At which biaxial strain in the (0001) plane does the volume per atom of ZnS (wurtzite) come to 19.865 Å³, within 0.020 Å³? We answered this with Stillinger-Weber calculations in LAMMPS. Only 0, +0.75, +1.5 and +2.25 % are available as settings for the runs.

The first run, at 0 %, gives 19.749 Å³.

The current result is too low. Because stretching a crystal usually gives it more volume, the search moved to +0.75 %, which gave 19.875 Å³.

This is within the tolerance, and the search ends.

An interpolation between the runs places exactly 19.865 Å³ at about +0.690 %.